### Tuning the mean nearest-neighbour distance of W2MoSe3S3 (single layer) by biaxial strain in its plane

To pin down the biaxial strain in its plane at which W2MoSe3S3 (single layer) had a mean nearest-neighbour distance of 2.468 Å, within 0.001 Å, a series of PET-MAD-S 1.6 runs was made in UPET 0.3.1. Only a fixed set of settings was available for the simulations: 0, +1, +2 and +3 %.

The initial run was made at 0 % and gave 2.445 Å.

The value so far was too low. Since stretching a crystal usually moves its atoms apart, the next run used +1 %, which gave 2.452 Å.

The last two runs, joined by a straight line, pointed to roughly +3.3 %. At +3 %, the closest setting on offer, the result was 2.468 Å.

This matched 2.468 Å closely enough, and the search was complete.